The question here is which of 14 films that contain tungsten has a surface energy of 2.52 J/m², within 0.04 J/m², where the surface energy is calculated with EAM in LAMMPS 22 Jul 2025 one candidate at a time. Below is the mean nearest-neighbour distance of every candidate as obtained in earlier calculations.

```
candidate,crystal structure,film,mean nearest-neighbour distance (Å)
Ta2W(010),Fmmm,9.2 Å,2.770
TiW2(100),Fmmm,6.3 Å,2.709
WMo(110),CsCl type,13.3 Å,2.722
W3Mo2(100),C2/m,19.2 Å,2.708
AgW3(010),Cmmm,6.6 Å,2.734
W4Mo3(110),I4/mmm,6.7 Å,2.709
AgW2(010),Fmmm,8.9 Å,2.734
WMo4(010),Fmmm,8.8 Å,2.709
TiW4(0001),R-3m,9.2 Å,2.688
Ti2TaW3(11-20),P3m1,6.7 Å,2.738
W5Mo(010),Cmmm,9.0 Å,2.718
TiW5(010),Cmmm,6.7 Å,2.743
TiW(100),Cmmm,9.4 Å,2.762
WMo3(010),Cmmm,6.7 Å,2.710
```

Earlier results for films that contain tungsten show that those with a larger mean nearest-neighbour distance mostly have a lower surface energy, and this guides which candidate to try next.

The first candidate is WMo(110), and its surface energy comes out as 2.39 J/m².

Because the result is too low, we choose W5Mo(010) next, whose mean nearest-neighbour distance of 2.718 Å is smaller. Its value is 2.50 J/m².

This is the crystal we were looking for, so the search ends here, after two runs.